# Which of the crystals of space group P-6m2 comes closest to the wanted bulk modulus

Which of 12 crystals of space group P-6m2 has a bulk modulus of 50.74 GPa, within 10.00 GPa? The bulk modulus is calculated with PET-MAD-S 1.6 in UPET, one candidate at a time. For each candidate, the mean nearest-neighbour distance is already available from previous calculations.

| candidate | mean nearest-neighbour distance (Å) |
|---|---|
| Rb3BrCl2 | 3.3340 |
| Ti4AlInC2 | 2.3214 |
| Li6SeC | 2.1748 |
| W3Mo2N5 | 2.1626 |
| InAu2Sb | 2.8256 |
| Y2Nb2SeSN4 | 2.2149 |
| W4MoN5 | 2.1730 |
| MgCuSe2 | 2.5309 |
| BaAlSi | 2.8523 |
| LiTaNCl | 2.2641 |
| ScZn2S3F | 2.4109 |
| LiY6In | 3.3868 |

In earlier results for crystals of space group P-6m2, the mean nearest-neighbour distance and the bulk modulus mostly move in opposite directions: a larger mean nearest-neighbour distance comes with a lower bulk modulus. The search uses this.

The first candidate is W3Mo2N5. Its bulk modulus comes out as 315.46 GPa.

A value above the target calls for a larger mean nearest-neighbour distance. The choice is Rb3BrCl2, whose mean nearest-neighbour distance is 3.3340 Å, and its result is 15.04 GPa.

The value lies below the target. Next comes BaAlSi, which has a smaller mean nearest-neighbour distance, namely 2.8523 Å, and gives 55.57 GPa.

This crystal is the one sought, and the search ends.